Among 9 crystals that contain barium, the aim is to find a crystal with a formation energy of −2.06 eV/atom, within 0.10 eV/atom. The calculations use r2SCAN in VASP and treat one candidate at a time.

Earlier calculations give the following mean nearest-neighbour distance for each of the candidates.

```
candidate          structure  mean nearest-neighbour distance (Å)
BaZrO3      cubic perovskite                                2.281
Ba2AuSbS4               Pmmm                                2.754
Ba2Ti2S5O             I4/mmm                                2.455
Ba2ZrSnO6             P4/mmm                                2.245
Ba2Au2CS               P-6m2                                2.714
BaLiF3      cubic perovskite                                2.152
BaMnO3              P6_3/mmc                                2.095
BaSrZr2O6                R3m                                2.243
BaSrTaSnO6            P4/mmm                                2.199
```

Since earlier results for crystals that contain barium show a larger mean nearest-neighbour distance mostly going with a higher formation energy, the mean nearest-neighbour distance is used to guide the choice.

The search starts with Ba2AuSbS4, which gives a formation energy of −1.10 eV/atom.

The result is too high. Turning to a smaller mean nearest-neighbour distance, the next candidate is Ba2Ti2S5O (2.455 Å), which gives −2.12 eV/atom.

This matches the target of −2.06 eV/atom, so the search stops with this crystal.